At which strain along [001] under uniaxial stress does the volume per atom of Mg2ZnPd (P4/mmm) come to 17.07 Å³, within 0.01 Å³? I used PBE calculations in GPAW to find out. The answer has to come from runs at -0.5, 0, +0.5 and +1 %, as I cannot run at any other setting.

A first calculation at 0 % gives 17.01 Å³. So far the value is too low. Since stretching a crystal usually gives it more volume, I moved to +0.5 %, which gives 17.04 Å³. A straight line through the two latest runs points to about +1.00 %. The nearest available setting is +1 %, where I obtained 17.07 Å³. The run at +1 % gives 17.07 Å³ and meets the target of 17.07 Å³, after three runs.